Which biaxial strain in the (0001) plane brings the volume per atom of AlGaSbP (R3m) to 23.65 Å³, within 0.04 Å³? Calculations with PBEsol in the unnamed plane-wave code can answer this. Calculations can only be run at the following settings: -2.25, -1.5, -0.75 and 0 %.

At -0.75 %, the calculation gives 24.21 Å³.

At this point the result is too high. It is known that stretching a crystal usually gives it more volume, so the search moves to -1.5 %. This gives 23.94 Å³.

A straight line through the last two runs reaches the target at about -2.31 %. The nearest available setting is -2.25 %, which gave 23.67 Å³.

That is close enough to the target of 23.65 Å³, and the search concludes after three runs.

For reference, the table below lists all runs described above, in the order in which they were made.

| strain (%) | volume per atom (Å³) |
|---|---|
| -0.75 | 24.21 |
| -1.5 | 23.94 |
| -2.25 | 23.67 |